# A search among crystals that contain oxygen for a chosen shear modulus

Among 14 crystals that contain oxygen, I wanted to find one with a shear modulus of 18.71 GPa, allowing 3.00 GPa. Rather than calculating all of them, I computed the shear modulus with SevenNet-l3i5 in SevenNet 0.13.0 for one candidate after another. Earlier calculations provide the formation energy of every candidate, and I collect them here.

| candidate | structure | formation energy (eV/atom) |
|---|---|---|
| Sr2GePbO6 | Fm-3m | -1.9029 |
| Mg2HgO3 | Immm | -1.7192 |
| SiO2 | I4_1/amd | -2.5246 |
| La2Hf2O7 | Cmc2_1 | -3.5384 |
| KNaTaNbO6 | R3 | -2.5342 |
| Ba2SrTi3O9 | P-3m1 | -3.0984 |
| ZrNb2Pb3O9 | Pm | -2.0758 |
| BaSn2PbO6 | P4/mmm | -1.7645 |
| NaAu7O4 | C2/m | -0.2229 |
| Li4SnS3O | Cmc2_1 | -1.2101 |
| Ca2In2O5 | C2/c | -2.0431 |
| Sc3AlO6 | R32 | -3.3517 |
| La3InO | Pm-3m | -1.4553 |
| MgCdSn2O6 | R3 | -1.7475 |

Earlier results for crystals that contain oxygen show that those with a higher formation energy mostly have a lower shear modulus. I use this to guide the choice of the next candidate.

The first candidate is SiO2, with a shear modulus of 135.29 GPa. Since the value exceeds the target, the next candidate should have a higher formation energy. I chose Li4SnS3O (-1.2101 eV/atom) and obtained 17.99 GPa. That matches the target of 18.71 GPa, and the search among the crystals is complete.